### Search over pressure for a target lattice parameter a in LaS (rock salt)

This search looks for the pressure at which LaS (rock salt) has a lattice parameter a of 5.8360 Å, within 0.0030 Å. Each run uses PBE in GPAW. Runs are available only at 0, 1, 2 and 3 GPa.

The first setting is 0 GPa. It gives 5.8819 Å. So far the result is too high. Because pressure usually shortens the lattice parameters, the search moved to 1 GPa. That run gave 5.8584 Å.

The last two runs, joined by a straight line, point to about 2.0 GPa. The next run is at 2 GPa, the nearest setting. It gives 5.8362 Å. The search finished after three runs. The last result is within the tolerance.